The task is to find the pressure that brings the density of GaAl3N4 (Pm-3m) to 5.17 g/cm³, within 0.03 g/cm³. Each run is a PBEsol calculation in CP2K 2026.2. Only the settings 0, 4, 8 and 16 GPa are open to us.

The search starts at 0 GPa, which gives 4.93 g/cm³. At this point the value is too low. A known fact helps here: pressure raises the density. It points the search toward 8 GPa. The value for 8 GPa is 5.08 g/cm³.

A straight line through the last two runs reaches the target at about 12.8 GPa. The nearest available setting is 16 GPa. It gives 5.22 g/cm³. The target, 5.17 g/cm³, falls between the results for 8 GPa and 16 GPa. These two settings are neighbours. Neither run comes within the tolerance. 16 GPa is closest, with 5.22 g/cm³. Linear interpolation puts the target at about 13.1 GPa.